We look for the share of Sn replaced by C that brings the shear modulus of Si2Sn (Cm) to 89.95 GPa. A deviation of 1.00 GPa is allowed. The method is PBEsol, in the unnamed plane-wave code. The available settings are 0, 25, 50, 75 and 100 %, and no others.

The calculation at 50 % comes first. It gives 63.44 GPa. Too low, and one run gives no direction. A second run follows at 100 %. It gives 89.45 GPa. That is close enough. The search took two runs.